Finding the biaxial strain in the (001) plane at which LiInTe2 (I-42d) reaches a given density

In this exercise, the biaxial strain in the (001) plane is varied until the density of LiInTe2 (I-42d) equals 4.589 g/cm³ within 0.008 g/cm³. The values are calculated with PBE using VASP. Runs may be carried out at 0, +1.5, +3 and +4.5 %, and at no other settings.

The first run, at +1.5 %, gives 4.535 g/cm³. We know from physics that stretching a crystal usually lowers its density. With the present value too low, the appropriate next setting is 0 %, and the calculation there gives 4.593 g/cm³.

The result is within the tolerance, so the target of 4.589 g/cm³ is met and no further runs are needed. By interpolation between the runs, a value of precisely 4.589 g/cm³ would be expected at about +0.10 %.